### A target refractive index among crystals that contain silicon

Which of these 9 crystals that contain silicon reaches a refractive index of 1.488? A miss of up to 0.050 is allowed. We compute the refractive index of one candidate after another, using PBE in the unnamed plane-wave code.

Below is the minimum direct gap for each candidate. These values come from earlier calculations.

```
candidate         minimum direct gap (eV)
ZrSi4GeN8 (Pm)                        2.6
Mg2SiO4 (spinel)                      4.8
SiC (wurtzite)                        3.9
Rb2SiF6 (Fm-3m)                       7.0
Cs2SiF6 (Fm-3m)                       6.9
Zr3Si3N8 (Imm2)                       1.3
SnSiO4 (I-4)                          3.4
ZnSiN2 (Pna2_1)                       3.5
SiO2 (C222_1)                         5.5
```

Earlier work on crystals that contain silicon helps here. In those crystals, the refractive index mostly falls as the minimum direct gap rises. So we pick candidates accordingly. We begin with ZnSiN2. It gives 2.278. Too high. The next candidate should have a larger minimum direct gap. We take Cs2SiF6 (6.9 eV), which gives 1.401. The value falls short. We choose SiO2 next, since its minimum direct gap, 5.5 eV, is smaller. It gives 1.484. The search ends with SiO2, at 1.484, after three runs.